**Adjusting pressure to obtain a given lattice parameter a for CsPbI3 (cubic perovskite)**

For CsPbI3 (cubic perovskite), we seek the pressure that brings the lattice parameter a to 6.11 Å, allowing a deviation of 0.02 Å. The values come from Quantum ESPRESSO calculations with PBE. Calculations are available at 0, 1, 2, 3 and 4 GPa and at no other settings.

The search opens with a run at 0 GPa, which gives 6.40 Å.

So far the result is too high. It is known that pressure usually shortens the lattice parameters, and this points the search toward 1 GPa. The value there is 6.28 Å.

A linear estimate from the last two results puts the target near 2.4 GPa. The closest setting that can be used is 2 GPa, where the result is 6.18 Å.

The linear estimate from the last two runs is about 2.7 GPa, and the nearest available setting, 3 GPa, yields 6.10 Å.

This meets the target: at 3 GPa, the value is 6.10 Å, after four runs in total.

For reference, the table below lists every run in the sequence in which it was made.

| pressure (GPa) | a (Å) |
|---|---|
| 0 | 6.40 |
| 1 | 6.28 |
| 2 | 6.18 |
| 3 | 6.10 |